### A target mean nearest-neighbour distance among crystals that contain strontium

To find which of 9 crystals that contain strontium has a mean nearest-neighbour distance of 2.986 Å within 0.030 Å, we run PBE calculations in VASP 6.6.1, one candidate at a time.

The mean atomic mass is already known for each candidate and is listed below.

```
candidate       structure  mean atomic mass (u)
Sr2NbRuO6          P4/mmm                    47
Sr4H4Br3Cl           I4mm                    52
Ba3SrMn4O12         P-3m1                    46
SrY2Si2              P4mm                    64
SrTe2                Pa-3                   114
NaSrLaTi4PbO12      P-42m                    42
BaSrHfSnO6         P4_2/m                    62
Sr2TaBiO6            I4/m                    66
Sr2CuS3               P-6                    56
```

Looking at earlier results for crystals that contain strontium, a higher mean atomic mass usually comes with a larger mean nearest-neighbour distance. The search makes use of this. The first candidate is Sr4H4Br3Cl, with a mean nearest-neighbour distance of 2.736 Å. Since the result is below the target, the next candidate should have a higher mean atomic mass. We pick Sr2TaBiO6 (66 u), which gives 2.162 Å. Contrary to expectation, Sr2TaBiO6 takes us further from the target. The mean atomic mass is evidently not the whole story, and the search continues. With the result below the target, we try SrTe2, whose mean atomic mass of 114 u is higher. Its result is 2.985 Å. That makes it the crystal the search was after, and it ends after three runs.